The target is a mean nearest-neighbour distance of 2.5126 Å for SiGe4Sn3 (P-43m), within 0.0020 Å, and the variable to adjust is the biaxial strain in the (001) plane. Each run was a calculation with GFN1-xTB in tblite. In practice, runs were possible at the following settings and no others: -2.4, -1.2, 0, +1.2 and +2.4 %.

The search began with a run at +2.4 %, giving 2.5324 Å. It is known that stretching a crystal usually moves its atoms apart. As the result up to this point was too high, this pointed towards 0 %, which gave 2.5163 Å. The last step went the right way but not far enough, so the next run was further on, at -2.4 %. It gives 2.5004 Å. The target lies between the results at -2.4 % and 0 %, so the next run was at -1.2 %, between the two. It gives 2.5083 Å. The search found no setting within the tolerance. The results for -1.2 % and 0 %, which are neighbours, lie on either side of the target of 2.5126 Å. Of these, 0 % is closer, with 2.5163 Å. By linear interpolation, the target would be reached at about -0.6 %.